Which strain along the line at right angles to a shortest lattice vector under uniaxial stress gives WMoSeS3 (single layer) a band gap of 1.75 eV, within 0.01 eV? Runs with PBEsol in PySCF settle the question. All structures come from an earlier relaxation with r2SCAN. Calculations are available only at the following settings: -1.6, -0.8, 0, +0.8 and +1.6 %.

The first run, at -0.8 %, gives 1.72 eV. Since the value is too low and its trend unknown, a second run is made at +0.8 %. It yields 1.57 eV. Since the last step went in the wrong direction, the search turns to -1.6 %, which gives 1.75 eV. With 1.75 eV at -1.6 %, the target of 1.75 eV is met after three runs.

The table lists each of these runs in sequence.

| strain (%) | band gap (eV) |
|---|---|
| -0.8 | 1.72 |
| 0.8 | 1.57 |
| -1.6 | 1.75 |